The goal is a crystal with a maximum zone-centre phonon frequency without LO shift of 272 cm⁻¹, within 20 cm⁻¹, from a pool of 10 crystals that contain yttrium. Calculations with PET-OMAD-S, run in UPET, check the candidates one by one.

The following table lists the volume per atom of the candidates, known from earlier calculations.

```
candidate	volume per atom (Å³)
Cs2NaYF6 (Fm-3m)	18.3
YTaSe4 (P2/c)	24.2
LiY3Mg3Ag2 (Amm2)	23.4
YPd3 (Cu3Au type)	16.7
Y3Mg2Zn (P-3m1)	24.8
YSc2Ga2N5 (R3m)	11.0
YNbSi4 (Amm2)	16.8
YCd (CsCl type)	25.1
YGa2In3N6 (Amm2)	12.0
LuYMg6 (P4/mmm)	24.3
```

Within crystals that contain yttrium, earlier results link a larger volume per atom to a lower maximum zone-centre phonon frequency without LO shift in most cases. That link steers the choice.

The first candidate is YSc2Ga2N5, with a maximum zone-centre phonon frequency without LO shift of 666 cm⁻¹. The value is above the target, so the next choice is LiY3Mg3Ag2, with a larger volume per atom of 23.4 Å³, and it gives 322 cm⁻¹. Since the result is too high, the search turns to Y3Mg2Zn, whose volume per atom is larger at 24.8 Å³. Its result is 239 cm⁻¹. A straight-line estimate from the last two runs calls for a volume per atom of around 24.2 Å³. Next comes YTaSe4, the nearest remaining candidate at 24.2 Å³, which gives 266 cm⁻¹. That is close enough to the target to end the search, after four runs, with this crystal.